A formation energy of -1.248 eV/atom, within 0.050 eV/atom, is the target for a search among 12 crystals of space group I-4m2. Each candidate is calculated in turn with PBE in Quantum ESPRESSO.

Values of volume per atom from earlier calculations are available for all candidates. They are given below.

\begin{tabular}{lr}
\hline
candidate & volume per atom (Å³) \\
\hline
TaSi2BiO8 & 11.813 \\
AlIn2Sb2P & 30.761 \\
GaGeSbTe4 & 30.695 \\
In3As2P & 28.514 \\
Y2ScInN4 & 13.588 \\
TiMoC & 13.008 \\
YSc2GaN4 & 12.096 \\
In5Sb3P2 & 32.134 \\
ScGeSbTe2Se2 & 28.524 \\
CaFeCoP2 & 14.254 \\
In5AsP4 & 27.006 \\
Sr2InCdBi4 & 32.108 \\
\hline
\end{tabular}

Among crystals of space group I-4m2, a larger volume per atom has mostly gone with a higher formation energy in earlier results. The choice of candidate is guided by this. The formation energy of Sr2InCdBi4, taken first, comes out as -0.446 eV/atom. As the last value lies above the target, In5AsP4, with a smaller volume per atom of 27.006 Å³, follows. It yields -0.238 eV/atom. For In5AsP4, the result departs from the target, against the expected tendency. This shows that more than the volume per atom is involved. The search proceeds. A smaller volume per atom is sought because the last value is too high. The candidate Y2ScInN4 (13.588 Å³) is taken and gives -1.216 eV/atom. This is the crystal that was looked for. The search is concluded after three runs.